Finding the biaxial strain in the (10-10) plane that gives Si3Ge3N8 (R3) a chosen mean nearest-neighbour distance

The question is at which biaxial strain in the (10-10) plane the mean nearest-neighbour distance of Si3Ge3N8 (R3) reaches 1.769 Å. A tolerance of 0.001 Å is allowed. Calculations with PET-OMat-S in UPET 0.3.1 answer it. The available settings are -2.4, -1.6, -0.8 and 0 %. No others can be used.

First run: at 0 %, the value is 1.774 Å.

The value so far is too high. We know that stretching a crystal usually moves its atoms apart. The next setting is therefore -1.6 %. It gives 1.763 Å.

From the last two runs, a straight line gives about -0.73 %. We take -0.8 %, the nearest setting. It returns 1.769 Å.

The target of 1.769 Å is met within the tolerance. The search stops here.